Which of 9 crystals of space group Fd-3m that contain oxygen has a density of 5.21 g/cm³, within 0.10 g/cm³? We calculate the density one candidate at a time with LDA in GPAW. The mean atomic mass is known beforehand for every candidate, as the table shows.

```
candidate  mean atomic mass (u)
CsGaO2                    58.66
Al2Si2O7                  20.19
CsAlO2                    47.97
SiO2                      20.03
KAlO2                     24.52
RbAlO2                    36.11
TiO2                      26.62
Ru2Bi2O7                  66.55
CO2                       14.67
```

We let earlier results guide the choice: for crystals of space group Fd-3m that contain oxygen, the density is mostly higher where the mean atomic mass is higher.

First we compute TiO2 and find a density of 1.87 g/cm³.

Too low, so we turn to a higher mean atomic mass and pick CsAlO2 (47.97 u). The result is 4.87 g/cm³.

Since the value is too low, we choose CsGaO2, with a higher mean atomic mass of 58.66 u, and obtain 5.15 g/cm³.

This meets the target 5.21 g/cm³, so this crystal is the one we look for. The search ends after three runs.